The aim here is to find the biaxial strain in the (110) plane for which ZnO (rock salt) has a density of 7.034 g/cm³, within 0.010 g/cm³, using PBEsol calculations in Quantum ESPRESSO 7.5. Runs are limited to -3, -2, -1 and 0 %, and no intermediate settings are available.

The first run, at -2 %, gives 7.102 g/cm³. So far the value is too high. It is known that stretching a crystal usually lowers its density. The search therefore moves to -1 %, which gives 7.031 g/cm³. The target value is thus reached within the tolerance, and the search ends at this point. Interpolated between the calculated points, 7.034 g/cm³ is reached at about -1.04 %.